Finding the share of Sb replaced by P that gives AlSb (zinc blende) a wanted mean nearest-neighbour distance

At which share of Sb replaced by P does AlSb (zinc blende) have a mean nearest-neighbour distance of 2.4647 Å, within 0.0100 Å? To find out, we run PET-OMAD-S calculations in UPET at several settings. Here the available settings are 0, 25, 50, 75 and 100 %, and results exist for no others.

Starting at 25 %, the result is 2.5128 Å.

Since the result is too high and a single point gives no direction, a second run at 50 % is needed. It yields 2.4687 Å. This meets the target of 2.4647 Å within the tolerance, which ends the search.